We look for the biaxial strain in the (010) plane at which MgCdF4 (Cmmm) has a band gap of 4.292 eV, within 0.020 eV, using PBEsol in Quantum ESPRESSO. We can run the calculations at -3, -1.5, 0, +1.5 and +3 %, and at no other settings.

We start at 0 % and obtain 4.043 eV. The result lies too low. A single run shows no direction, so we add one at +1.5 %, giving 3.928 eV. A straight line through the two latest results hits the target at about -3.2 %. The closest setting is -3 %, with a result of 4.295 eV. This meets the target of 4.292 eV within the tolerance, so no further runs are needed. In total the search took three runs.